Which of 8 sheets that contain lead has a minimum direct gap of 3.05 eV, within 0.09 eV? We calculate the minimum direct gap with r2SCAN+D3(BJ) in VASP, one candidate at a time.

For each candidate we already have the mean nearest-neighbour distance from previous calculations:

```
candidate,form,mean nearest-neighbour distance (Å)
PbF4,3 layers,2.0442
CdPbTe2,single layer,2.8811
HgPbSe2,single layer,2.7027
SnPbI6,2 layers,2.9303
HgPbTe2,"parallel, Te over Hg",2.8901
PbI2,4 layers,3.2424
PbO,2 layers,2.2277
ZrPbBr6,3 layers,2.6852
```

In earlier results for sheets that contain lead, the mean nearest-neighbour distance and the minimum direct gap mostly move in opposite directions, so a larger mean nearest-neighbour distance points to a smaller minimum direct gap. This guides the choice.

First, we calculate SnPbI6. The result is 1.14 eV. The value falls short of the target, so we go to a smaller mean nearest-neighbour distance. For PbO (mean nearest-neighbour distance 2.2277 Å), the result is 3.11 eV. That is close enough to 3.05 eV, and the search among the crystals is complete.